The runs below seek the biaxial strain in the (001) plane at which SiO2 (rutile) has a strain normal to the plane of -1.5 %, within 0.2 %. All of them were carried out with PBEsol in VASP. Runs can be carried out at -3, -1.5, +1.5 and +3 % and at no other settings.

The first run, at -3 %, gives 1.7 %. The value so far was too high, and since a crystal that is stretched in a plane usually gets thinner across it, the search moved to +1.5 %, which gave -0.7 %.

Drawing a straight line through the two most recent results puts the target at about +3.0 %. The closest setting that can be used is +3 %, which gives -1.4 %. With this the search was complete, since the result is within the tolerance.